Which of these 14 crystals that contain calcium has a bulk modulus of 39.15 GPa, within 5.00 GPa? The bulk modulus is calculated with SevenNet-l3i5 in SevenNet 0.13.0, one candidate at a time.

Earlier calculations give the formation energy of each candidate, listed below.

```
candidate  structure  formation energy (eV/atom)
CaSc2ZrO6         R3                      -3.375
Ca3TiP2C       P-6m2                      -0.480
SrCa2Sb2       P-3m1                      -1.012
SrCaCu2O4     P4/mmm                      -1.749
Ba4CaO5         I4/m                      -2.537
BaCa2F6        P-3m1                      -3.911
Ca3Ga          Fm-3m                      -0.147
Ca5Te4O       I4/mmm                      -1.722
Ca4TeCI2        C2/m                      -1.091
BaCaW2S6      P4/mmm                      -0.815
Ca3TiAs2C      P-6m2                      -0.507
Sr2CaF6         Immm                      -3.972
CaSnPb2       P4/mmm                      -0.331
CaSc2TiO6         R3                      -3.294
```

Since earlier results for crystals that contain calcium show a higher formation energy mostly going with a lower bulk modulus, the search follows that pattern when choosing candidates.

A first calculation for SrCa2Sb2 gives a bulk modulus of 33.04 GPa. That is too low, so next comes a crystal with a lower formation energy: Ca4TeCI2, at -1.091 eV/atom. It gives 21.52 GPa. The rule of thumb fails for Ca4TeCI2, whose result is further from the target. So the formation energy alone isn't enough, and the search continues. Since that is too low, we pick Ca5Te4O, whose formation energy is lower at -1.722 eV/atom. Its result is 34.15 GPa. That fits, so the search stops with this crystal.